Among 11 crystals that contain aluminium, we look for one with a band gap of 1.06 eV within 0.10 eV, calculating the band gap with HSE06@PBE in GPAW for one candidate at a time. Before these calculations, the crystal structures are relaxed with PBE. Each candidate comes with a known mean atomic mass, collected in the table below.

```
candidate	structure	mean atomic mass (u)
AlAgSeS	Cc	61.5
YAl2InN4	Pmm2	39.2
AlGaS3	R-3	38.6
Al3Ga3In2N8	P-4	39.5
Al2In3BN6	P31m	41.1
AlAgO2	R-3m	41.7
Al3InO6	R32	29.2
Al5Sb2AsP2	P1	51.5
AlGaIn4As2P4	Cm	69.1
AlI3O9	P6_3	42.4
Al2SiO5	C2/c	20.3
```

Earlier results establish a rule that holds for crystals that contain aluminium: as the mean atomic mass rises, the band gap mostly falls. This rule steers the search.

We begin with AlAgSeS, which gives 2.52 eV. The value exceeds the target, so we move to AlGaIn4As2P4, whose mean atomic mass of 69.1 u is higher. It gives 1.10 eV. The result matches the target within the tolerance, which identifies this crystal as the one sought.